Our candidates are 11 crystals that contain zirconium. The goal is a Young's modulus of 255.9 GPa, within 10.0 GPa. Each calculation uses PET-OMat-S in UPET 0.3.1 and covers one crystal. Here is the formation energy of each candidate, as found in earlier calculations.

| candidate | formation energy (eV/atom) |
|---|---|
| ZrCr2MoN4 (P3m1) | -0.68 |
| Zr4Ta2CN5 (P3m1) | -1.13 |
| Zr2Hf3TiN6 (P2/m) | -1.79 |
| ZrTi5N6 (P-3m1) | -1.76 |
| ZrHfCo4Si4 (C2/m) | -0.78 |
| ZrH2 (I4/mmm) | -0.60 |
| Zr7HfN8 (I4/mmm) | -1.82 |
| ZrVMnOs (F-43m) | -0.24 |
| ZrSi7Ge3C5 (Pm) | 0.11 |
| ZrGaAu (half-Heusler) | -0.57 |
| Zr5Al2C3 (R-3m) | -0.76 |

Earlier results for crystals that contain zirconium link the two properties the opposite way: a higher formation energy mostly comes with a lower Young's modulus. This holds for crystals that contain zirconium, and we use it to guide the choice.

We start with ZrSi7Ge3C5. The result is 199.3 GPa. This is too low, so we go to a crystal with a lower formation energy. That is ZrVMnOs, with -0.24 eV/atom. Its result is 208.1 GPa. The result is too low. We move to a lower formation energy and take ZrGaAu (-0.57 eV/atom). It gives 127.0 GPa. For ZrGaAu, the value went the wrong way. The rule of thumb did not hold here. The formation energy is only part of the story, so we continue. We are below the target. So we look for a lower formation energy. Zr4Ta2CN5, at -1.13 eV/atom, gives 294.9 GPa. From the last two results, a straight line points to a formation energy of roughly -1.00 eV/atom. We take ZrHfCo4Si4, with -0.78 eV/atom, as the closest. It gives 251.0 GPa. So the search ends here, after five runs. This is the crystal we wanted.